This entry records the search for the biaxial strain in the (0001) plane at which the band gap of MgZnO2 (R-3m) reaches 2.485 eV, within 0.010 eV. Each run is a PBEsol calculation performed in VASP 6.6.1. Calculations are available only at the following settings: -1, 0, +1 and +2 %.

A first calculation at -1 % returns 2.612 eV. At the extreme setting used first, the value was too high. This leaves only the settings on one side to be tried. The run at 0 % gives 2.547 eV.

A straight line through the last two runs reaches the target at about +1.0 %. The nearest available setting is +1 %, which gives 2.478 eV. This is close enough to the target of 2.485 eV to satisfy the tolerance. The search therefore ends, having required three runs.